The question is at which strain along [111] under uniaxial stress the mean nearest-neighbour distance of HgTe (zinc blende) reaches 2.814 Å, within 0.001 Å. Calculations with HSEsol in VASP are used to answer it. The accessible settings are limited to -1, 0, +1 and +2 %.

The first setting tried is 0 %. It gives 2.807 Å. Because stretching a crystal usually moves its atoms apart, the search can respond to a value that is too low in a definite way. It continues with +1 %. That run gives 2.810 Å.

A straight line through the last two runs reaches the target at about +2.3 %. The nearest available setting is +2 %, which gives 2.814 Å. This lies within the tolerance of the target, and the search ends.